Using LDA in GPAW, we calculate the bulk modulus of 10 crystals of three elements one at a time until one comes to 42 GPa, within 4 GPa. For each candidate, the volume per atom is available from previous calculations and is listed below.

```
candidate     structure  volume per atom (Å³)
ScNi2Sn         Heusler                 14.18
MgHg2Te3          I-4m2                 32.86
Mg4AuRh3          Im-3m                 14.68
TiSi3Ge4          P-43m                 21.83
SnSiO4           I4_1md                  9.74
Cd2SnS3           P-3m1                 20.27
TiCoBi     half-Heusler                 17.00
ZnHg4Te5           Imm2                 31.80
CuAgSn           I4/mmm                 17.19
Cu3SbTe4          P-43m                 23.01
```

Earlier results for crystals of three elements show that those with a larger volume per atom mostly have a lower bulk modulus, and we use this to guide the choice.

We start with Mg4AuRh3, which gives 132 GPa. To bring the result down, we choose Cu3SbTe4, whose volume per atom is larger at 23.01 Å³. The calculation gives 59 GPa. The value is too high. ZnHg4Te5 has a larger volume per atom, namely 31.80 Å³, so it comes next, giving 49 GPa. The result is above the target, so we pick a crystal with a larger volume per atom. MgHg2Te3, at 32.86 Å³, gives 44 GPa. The value agrees with the target within the tolerance, and the search is complete after four runs.